### Finding a crystal with a target volume per atom among crystals of space group Pnma

We search 12 crystals of space group Pnma for a volume per atom of 40.930 Å³, allowing 1.000 Å³. The volume per atom of each candidate is computed separately with MACE-MPA-0 in MACE 0.3.16. The following table gives the known mean atomic mass for all candidates.

```
candidate  mean atomic mass (u)
K2Te                       68.6
CsPbBr3                   116.0
CdSeO3                     47.9
La2O3                      65.2
ScHO2                      19.5
CeNiSn                    105.8
CoB                        34.9
Li2MgP                     17.3
MgRuO3                     34.7
CuSbSe2                    85.8
CsI3                      128.4
MgSnO3                     38.2
```

Among crystals of space group Pnma, a higher mean atomic mass has mostly gone with a larger volume per atom in earlier results, and the search uses this as a guide.

The first candidate is MgSnO3, and its volume per atom comes out as 11.360 Å³.

This is too low, so the next candidate has a higher mean atomic mass: CsPbBr3, with 116.0 u. It gives 40.813 Å³.

This is within the tolerance, so this crystal is the one sought.